At which biaxial strain in the (001) plane does the density of Si5Ge3C2 (I-4m2) reach 3.840 g/cm³, within 0.007 g/cm³? This is answered here by calculations with PET-OMAD-S in UPET. For reference, the available settings are 0, +1, +2 and +3 %, and no others.

The first run, at 0 %, gives 3.934 g/cm³. A value that is too high calls for a change of setting, and stretching a crystal usually lowers its density. The next choice is +2 %, with a result of 3.842 g/cm³. This falls within the tolerance, so the search is complete.